We look among 11 crystals that contain niobium for one with a transverse speed of sound of 2.659 km/s, within 0.090 km/s. The transverse speed of sound is calculated for one candidate at a time, with r2SCAN in the unnamed code. The mean nearest-neighbour distance of the candidates, from earlier calculations, is listed below.

```
candidate,structure,mean nearest-neighbour distance (Å)
NbNiSi,half-Heusler,2.4426
NbAl5Ir2,I4/mmm,2.5944
TaNb2W,Heusler,2.8246
NbAl5Ni2,I4/mmm,2.4918
Nb3Sb,Pm-3n,2.7182
Ti3NbN4,P4/mmm,2.1083
Nb3W5,Im-3m,2.7811
NbCo6W,P-6m2,2.4601
HfNbC2,I4_1/amd,2.2750
Nb2W2C3,I4/mmm,2.1353
Mg2NbO3,P-3m1,2.0959
```

The choice follows a trend from earlier results for crystals that contain niobium: where the mean nearest-neighbour distance is larger, the transverse speed of sound is mostly lower.

The search begins with NbCo6W, which gives 3.556 km/s. This is too high, so a crystal with a larger mean nearest-neighbour distance is next: Nb3Sb, with 2.7182 Å. It gives 3.086 km/s. Since the value is too high, we try TaNb2W. Its mean nearest-neighbour distance of 2.8246 Å is larger. The result is 2.053 km/s. Linear estimate: a mean nearest-neighbour distance of about 2.7622 Å. Nearest remaining candidate: Nb3W5, at 2.7811 Å. Result: 2.611 km/s. This crystal matches the target of 2.659 km/s. No further candidates are needed.